## Finding the pressure at which InAlSb2 (P-4m2) reaches a wanted maximum zone-centre phonon frequency without LO shift

Using VASP with LDA, we search for the pressure at which the maximum zone-centre phonon frequency without LO shift of InAlSb2 (P-4m2) equals 359 cm⁻¹, allowing 2 cm⁻¹. Runs can be performed at 0, 2, 4 and 8 GPa, but not at any intermediate setting.

We start at 2 GPa, which gives 324 cm⁻¹. The result falls short of the target, and with one point the direction is unclear. At 0 GPa we obtain 313 cm⁻¹. A linear estimate from the last two results points to about 8.4 GPa, so we run at 8 GPa and obtain 358 cm⁻¹. This matches the target of 359 cm⁻¹ within the tolerance, so the search ends.

Here is the full list of runs, in the same order as they were made.

```
pressure (GPa)  max. phonon at Γ, no LO shift (cm⁻¹)
2                                                324
0                                                313
8                                                358
```